How to set the pressure so that RbSrLaTeO6 (F-43m) reaches a chosen band gap

We want the pressure at which RbSrLaTeO6 (F-43m) has a band gap of 3.28 eV, give or take 0.02 eV. The runs below use PBE in VASP 6.6.1. For this one, runs can be done at 0, 1.5, 3, 4.5 and 6 GPa and nowhere in between.

A first calculation at 0 GPa comes out at 3.08 eV.

Since the opening run sat at an extreme of the available settings and fell short, there is only one direction left to go. The next choice is therefore 1.5 GPa, which gives 3.18 eV.

The linear estimate through the last two runs is about 3.0 GPa. Running the nearest setting, 3 GPa, gives 3.29 eV.

The result is within the tolerance around the target, which ends the search after three runs.